Which of 14 crystals of space group I-42m has a band gap of 1.77 eV, within 0.07 eV? The band gap is calculated for one candidate at a time, with LDA in GPAW 26.7.0. For each candidate, the mean nearest-neighbour distance had already been calculated. These values are collected in the table below.

```
candidate   mean nearest-neighbour distance (Å)
TiSn3O8                                   1.947
In4GeSb2Se                                2.653
AlGaIn2Sb4                                2.673
Al4GeSb2Se                                2.504
Mg2AlAgSe4                                2.445
Zn2AlAgSe4                                2.414
In4SbP3                                   2.553
NaAg2PS4                                  2.243
AlAgHg2Se4                                2.475
KYNb2O6                                   2.090
Hf4Si3GeS4                                2.568
CaTi2PbO6                                 2.049
Ga4GeSb2Se                                2.492
CdAu2SnS4                                 2.449
```

For crystals of space group I-42m, earlier results indicate that the band gap mostly falls as the mean nearest-neighbour distance rises. Candidates were therefore chosen on this basis.

The calculation for the first candidate, In4GeSb2Se, yields 0.00 eV.

Since the value is too low, a candidate with a smaller mean nearest-neighbour distance is chosen. KYNb2O6 (2.090 Å) gives 0.00 eV.

The last value lies below the target. Moving to a smaller mean nearest-neighbour distance, TiSn3O8 (1.947 Å) is calculated, and 2.23 eV is obtained.

A straight line through the last two results puts the target at a mean nearest-neighbour distance of about 1.976 Å. Of the remaining candidates, CaTi2PbO6 comes closest (2.049 Å), and it gives 1.76 eV.

The target 1.77 eV is thereby met, so this crystal was taken as the one looked for.